**Finding the strain along [100] under uniaxial stress that gives Nb2Cr2CN (P4mm) a chosen transverse strain**

Using PBE in CP2K 2026.2, we look for the strain along [100] under uniaxial stress that brings the transverse strain of Nb2Cr2CN (P4mm) to −0.58 %, within 0.08 %. The set of allowed settings is limited to -3, -1.5, +1.5 and +3 %.

As a starting point, we take +3 %. The result is −0.82 %.

At this point the value is too low. It is known that a crystal that is stretched in one direction usually shrinks across it, so the search moves to +1.5 %. The result there is −0.40 %.

The target −0.58 % lies between the results for +1.5 % and +3 %, which are neighbouring settings, but neither result is within the tolerance. The closest is +1.5 %, with −0.40 %. A straight line between the two results reaches the target at about +2.1 %.